**Finding the share of Si replaced by Sb that gives ZrTi2TaSi8 (Pmm2) a chosen density of states near the Fermi level**

The question here is at which share of Si replaced by Sb the density of states near the Fermi level of ZrTi2TaSi8 (Pmm2) reaches 0.357 states/eV per atom, within 0.006 states/eV per atom. We answer it with PBEsol calculations in VASP. The available settings are limited to 0, 3.12, 6.25 and 12.5 %.

We start at 3.12 % and get 0.383 states/eV per atom. That is too high, and a single run doesn't tell us which way to go, so a second run is made at 6.25 %. It gives 0.403 states/eV per atom. The last step went the wrong way, so we try 0 %, on the other side. It gives 0.359 states/eV per atom. This is close enough to the target, and no further runs are needed.